### Locating a target lattice parameter a for MgTe (P6_3/mmc) by scanning the pressure

Using VASP at the LDA level, we search for the pressure that brings the lattice parameter a of MgTe (P6_3/mmc) to 4.75 Å within 0.01 Å. The accessible settings are limited to 0, 2, 4, 6 and 8 GPa.

At 4 GPa, the initial calculation yields 4.70 Å. The value so far is too low. Since pressure usually shortens the lattice parameters, the next run uses 0 GPa and gives 4.82 Å. Following a straight line through the latest pair of runs points to roughly 2.3 GPa. The calculation at 2 GPa returns 4.75 Å. Agreement with the target of 4.75 Å is within the tolerance, which concludes the search after three runs.